In this example we want to find the pressure at which the band gap of GaAs (zinc blende) comes to 0.52 eV, within 0.01 eV. We answer this with calculations using PBEsol in ABINIT. Only 0, 1, 2 and 3 GPa are available as settings for the runs, and any answer must be chosen from among them.

The first run is made at 2 GPa and gives a value of 0.61 eV.
That lies above the target, and one run alone cannot tell us the direction. A second run at 1 GPa gives 0.51 eV.
That result is close enough to the target, 0.52 eV, and the search ends after two runs.